The aim of this search is to identify, among 12 crystals of two elements, one whose maximum zone-centre phonon frequency without LO shift equals 169.4 cm⁻¹ to within 30.0 cm⁻¹. Each candidate was calculated individually with UPET at the PET-MAD-S 1.6 level. The table below gives the mean nearest-neighbour distance of each candidate, taken from earlier calculations.

<table>
<tr><th>candidate</th><th>mean nearest-neighbour distance (Å)</th></tr>
<tr><td>GaP (rock salt)</td><td>2.556</td></tr>
<tr><td>PaIr3 (Cu3Au type)</td><td>2.888</td></tr>
<tr><td>ZrO2 (P4_2/mnm)</td><td>2.105</td></tr>
<tr><td>ZrNi2 (cubic Laves)</td><td>2.589</td></tr>
<tr><td>VAl5 (R-3c)</td><td>2.696</td></tr>
<tr><td>YBi (rock salt)</td><td>3.162</td></tr>
<tr><td>MgAu (CsCl type)</td><td>2.839</td></tr>
<tr><td>TaAl (P4/mmm)</td><td>2.800</td></tr>
<tr><td>MgPd (CsCl type)</td><td>2.732</td></tr>
<tr><td>BN (wurtzite)</td><td>1.561</td></tr>
<tr><td>PtBi2 (I4/mmm)</td><td>2.966</td></tr>
<tr><td>Si5C3 (P-43m)</td><td>1.985</td></tr>
</table>

The choice of the next candidate draws on earlier results for crystals of two elements, in which a larger mean nearest-neighbour distance was mostly accompanied by a lower maximum zone-centre phonon frequency without LO shift.

We began with YBi, obtaining a maximum zone-centre phonon frequency without LO shift of 132.8 cm⁻¹. Being below the target, this result points to a smaller mean nearest-neighbour distance. PtBi2, with 2.966 Å, was therefore calculated next and gives 98.0 cm⁻¹. That PtBi2 lies further from the target than expected shows that the mean nearest-neighbour distance is not all that matters. As the result falls short of the target, we turned to PaIr3, whose mean nearest-neighbour distance is smaller (2.888 Å). The calculated value is 161.5 cm⁻¹. The search thus ends with this crystal, whose value agrees with the target of 169.4 cm⁻¹ within the tolerance.